The aim of this series of runs is to find the biaxial strain in the (010) plane at which the mean nearest-neighbour distance of Na2H3CO4F (P2_1/m) reaches 1.3643 Å, within 0.0005 Å. Each run is an r2SCAN calculation in VASP. Because runs are possible only at -2, -1, 0, +1 and +2 %, any setting outside this list lies beyond what the data set can address.

At 0 %, the starting point, the calculation yields 1.3588 Å. The result up to here was too low. Given that stretching a crystal usually moves its atoms apart, the appropriate next setting was +1 %, and it gave 1.3623 Å. A straight line through the last two runs reaches the target at about +1.6 %. The nearest available setting is +2 %, and the run there gives 1.3646 Å. That result lies close enough to the target of 1.3643 Å, and no further runs were needed.